Target: a volume per atom of 10.867 Å³ for TaW2N3 (R32), within 0.020 Å³. Variable: biaxial strain in the (0001) plane. Method: PBE in SIESTA 5.4.2. Runs are possible only at the following settings: 0, +1, +2 and +3 %.

A first calculation at 0 % gives 10.582 Å³. +1 % is chosen next because the value so far is too low and stretching a crystal usually gives it more volume. It gives 10.732 Å³. A straight line through the two latest results gives about +1.9 %. The nearest setting that can be used is +2 %. It gives 10.876 Å³. With this result inside the tolerance of the target, the search is complete.